At which pressure does the band gap of Sr3HfTi2O9 (P4/mmm) reach 2.32 eV, within 0.01 eV? You answer this with r2SCAN calculations in VASP 6.6.1. You start from structures that were already relaxed with PBEsol. For this task, you pick your runs from 0, 2.5, 5 and 7.5 GPa and from nothing else.

At 0 GPa, the first calculation yields 2.24 eV. Since the first run sits at an end of the available range and falls short of the target, the search continues on the one side that is left. The next run uses 2.5 GPa and gives 2.28 eV.

A straight line through the last two runs reaches the target at about 5.0 GPa. The nearest available setting is 5 GPa, which gives 2.32 eV. The value is within the tolerance, and the search ends after three runs.